The question here is at which share of K replaced by Na the band gap of K2TaNbO6 (Fm-3m) reaches 1.914 eV, within 0.007 eV. We answer it with PBE calculations in VASP. The settings available for a run are 0, 25, 50, 75 and 100 %, and nothing in between.

Our first setting is 25 %, which gives 1.817 eV. Since the result falls short and a single run shows no direction, we check 75 % as well. There the value is 1.880 eV. Still short of the target after a step in the right direction. At 100 %, further along, the value is 1.916 eV. This is within the tolerance of the target, so the search stops here.